Here is the question. At which share of Mg replaced by Cd does the volume per atom of Mg3ZnO4 (Pmmm) reach 12.189 Å³, within 0.100 Å³? We answer it with PBEsol calculations in the unnamed plane-wave code. Nothing between the listed points is computed. The available settings are 0, 33.3, 66.7 and 100 %.

Start with 66.7 %. The value comes out at 11.504 Å³. This falls short. One run cannot show the direction, so we check 0 %. It gives 9.445 Å³. Draw a straight line through the last two runs. It hits the target at about 89 %. The nearest setting we can use is 100 %, and it gives 12.149 Å³. That result falls inside the tolerance. The search ends here, with three runs in total.

Every run described above is in the next table. The rows follow the order of the runs.

```json
[
  {"share replaced (%)": 66.7, "volume per atom (Å³)": 11.504},
  {"share replaced (%)": 0, "volume per atom (Å³)": 9.445},
  {"share replaced (%)": 100, "volume per atom (Å³)": 12.149}
]
```